At which biaxial strain in the (0001) plane does the density of GaInTeSe (P-6m2) come to 5.396 g/cm³, within 0.005 g/cm³? I settle this with PBE+D3(BJ) calculations in VASP. The set of settings I can compute is fixed to -0.5, 0, +0.5 and +1 %, and no other setting can be checked.

The first run, at 0 %, gives 5.470 g/cm³. So far the value is too high. It is known that stretching a crystal usually lowers its density. I therefore choose +0.5 % as the next setting and obtain 5.433 g/cm³.

A straight line through the last two runs reaches the target at about +1.00 %. The nearest available setting is +1 %, which gives 5.396 g/cm³. With this the target is met, and I close the search after three runs.